Screening crystals with the antifluorite structure for a chosen maximum zone-centre phonon frequency without LO shift

We search 8 crystals with the antifluorite structure for one with a maximum zone-centre phonon frequency without LO shift of 261.69 cm⁻¹, within 10.00 cm⁻¹. Each candidate is calculated separately with AM05 in VASP. Earlier calculations provide the following values of mean nearest-neighbour distance for the candidates.

| candidate | mean nearest-neighbour distance (Å) |
|---|---|
| Zn2C | 2.2221 |
| Mg2Ge | 2.7617 |
| Mg2Sn | 2.9315 |
| Cd2C | 2.5086 |
| Mg2C | 2.3503 |
| Li2S | 2.4677 |
| Li2O | 1.9982 |
| Be2C | 1.8685 |

For crystals with the antifluorite structure, those with a larger mean nearest-neighbour distance mostly have a lower maximum zone-centre phonon frequency without LO shift. We use this to choose the next candidate. For Li2S, the first candidate, the maximum zone-centre phonon frequency without LO shift is 375.48 cm⁻¹. Since the result is too high, the next candidate has a larger mean nearest-neighbour distance: Mg2Ge, at 2.7617 Å, giving 254.23 cm⁻¹. This is the crystal we wanted. We stop here.